This entry seeks the biaxial strain in the (0001) plane at which Zn3In2S6 (P3m1) has a volume per atom of 21.60 Å³. A deviation of 0.04 Å³ is accepted. The runs use r2SCAN+D4 in the unnamed code. Runs are available only at the following settings: 0, +1.2, +2.4 and +3.6 %.

A first calculation at 0 % yields 21.33 Å³. The result up to now is too low. The relevant fact is that stretching a crystal usually gives it more volume. This points toward +1.2 %. At +1.2 % the value is 21.61 Å³. The result matches the target of 21.60 Å³ within the tolerance. The search stops after two runs. A value of exactly 21.60 Å³ is expected near +1.16 %, by interpolation between the runs.